# LiBr (NiAs type): finding the biaxial strain in the (10-10) plane that gives the wanted mean nearest-neighbour distance

I want to know at which biaxial strain in the (10-10) plane the mean nearest-neighbour distance of LiBr (NiAs type) reaches 2.71 Å, within 0.01 Å. I answer this with PBE+SOC calculations in SIESTA. The available runs cover -3, -2, -1 and 0 % and nothing in between.

The first run, at 0 %, gives 2.77 Å. At this point the value was too high, and it is known that stretching a crystal usually moves its atoms apart. Following that, I tried −1 %, which gave 2.75 Å. The linear estimate from the last two points is −3.0 %. I take −3 % as the nearest available setting. It gives 2.71 Å. This lies close enough to the target of 2.71 Å, and I stopped after three runs.